Search among crystals with the cubic perovskite structure for a target formation energy

The question was which of 15 crystals with the cubic perovskite structure had a formation energy of −3.416 eV/atom, within 0.080 eV/atom. It was answered by r2SCAN calculations in VASP, one candidate after another. Earlier calculations had already given the volume per atom for every candidate, as shown in the following table.

```
candidate,volume per atom (Å³)
BaInH3,15.98
CsCaH3,19.56
RbWO3,12.59
CaTiO3,11.49
RbGeBr3,33.04
GeSnO3,12.90
TiClF3,12.50
RbSnI3,48.27
LaAgO3,13.39
SrRuO3,12.34
ZrSnO3,14.25
TiSnO3,12.00
RbCdBr3,33.44
CsPbI3,51.19
NaSbO3,11.88
```

For crystals with the cubic perovskite structure, earlier results indicated that the formation energy is mostly higher where the volume per atom is larger. This was used to pick candidates. The search began with TiClF3, whose formation energy came out as −2.627 eV/atom. This was too high, so a crystal with a smaller volume per atom came next: CaTiO3, with a volume per atom of 11.49 Å³. It gave −3.426 eV/atom. The search ended here, since this crystal was the one being looked for.